## Screening crystals of four elements for a target effective electron mass

Among 9 crystals of four elements, the workflow seeks one with an effective electron mass within 0.020 mₑ of 0.261 mₑ, calculating the effective electron mass with r2SCAN in VASP for one candidate at a time.

From earlier calculations, the candidates have the following values of band gap:

| candidate | structure | band gap (eV) |
|---|---|---|
| Sc3AlGaN5 | I4mm | 0.74 |
| ZnCdSiO4 | Imma | 2.26 |
| Al2In2BiAs3 | Pm | 0.31 |
| MgSnTeSe | Ima2 | 0.53 |
| Al3In2B3N8 | Pm | 2.38 |
| NaZr2BiO6 | R3 | 3.66 |
| LiAuH2S2 | Pm | 1.07 |
| NaTeHO4 | P2_1/c | 3.02 |
| In2Cd3SnO8 | Cm | 0.57 |

The choice is guided by earlier results for crystals of four elements: a larger band gap there mostly comes with a larger effective electron mass. The search starts with In2Cd3SnO8, whose effective electron mass comes out as 0.159 mₑ. This is too low, so the next candidate has a larger band gap: LiAuH2S2, with 1.07 eV. It gives 0.287 mₑ. Linear estimate: band gap of about 0.97 eV. Nearest remaining candidate: Sc3AlGaN5 (0.74 eV), giving 0.281 mₑ. This crystal is the match, found after three runs.